We have 11 crystals that contain indium to choose from. We want one with a formation energy of −0.44 eV/atom, give or take 0.06 eV/atom. Each candidate is calculated in turn with r2SCAN in GPAW 26.7.0.

Here is the mean atomic mass of each candidate. These values are already known.

| candidate | structure | mean atomic mass (u) |
|---|---|---|
| Al3In3WO12 | R3 | 42.2 |
| In3Ag2Au3Pd4 | P-3m1 | 131.4 |
| In2Co6CN | Fm-3m | 60.9 |
| In4SbAs3 | P-43m | 100.7 |
| InAg9Sn2 | P-6m2 | 110.3 |
| In2TeSe | P4/mmm | 109.1 |
| Y2GaInS6 | P-6m2 | 55.5 |
| Al2In3As3P2 | Cm | 68.5 |
| In3SbAs2 | P2/m | 102.7 |
| GaIn3Se4 | I-42m | 91.3 |
| InAuS2 | I-42d | 94.0 |

Earlier results give us a rule of thumb for crystals that contain indium. When the mean atomic mass is higher, the formation energy is mostly higher too. This guides which candidate we try.

1. We start with Al3In3WO12. The result is −2.39 eV/atom.
2. That is too low. So next we pick a crystal with a higher mean atomic mass: InAg9Sn2, at 110.3 u. It gives 0.09 eV/atom.
3. A linear estimate through the last two points gives a mean atomic mass of about 95.7 u. Among the remaining crystals, InAuS2 is nearest (94.0 u). We get −0.41 eV/atom.

The calculation for InAuS2 gives −0.41 eV/atom, which meets the target. The search took three runs.